Runs with PBEsol in VASP were used to locate the pressure at which the mean nearest-neighbour distance of ZrNbSi2 (Pmmm) equals 2.648 Å to within 0.002 Å. Runs are restricted to the following settings: 0, 2.5, 5, 7.5 and 10 GPa.

A first calculation at 0 GPa returns 2.657 Å.
So far the value is too high. The next setting follows from the fact that pressure usually brings the atoms closer together, which points to 5 GPa. Its result is 2.639 Å.
A linear estimate from the last two points puts the target near 2.5 GPa. The closest setting that can be run is 2.5 GPa, and it gives 2.647 Å.
The value is acceptably close to 2.648 Å, so no further runs are needed.